CsLiCoF4 (P4/mmm): lattice parameter a against pressure

Task: find the pressure at which CsLiCoF4 (P4/mmm) has a lattice parameter a of 3.96 Å, within 0.01 Å. The runs use PET-OMat-S+D3(BJ) in UPET 0.3.1. We can run the calculation at 0, 1.5, 3 and 4.5 GPa only.

The calculation at 0 GPa comes first. It gives 4.05 Å.

The result is too high. Recall that pressure usually shortens the lattice parameters. We therefore try 3 GPa and get 3.99 Å.

A straight line through the last two runs reaches the target at about 4.5 GPa. The nearest available setting is 4.5 GPa. It gives 3.96 Å.

That is close enough. The search took three runs.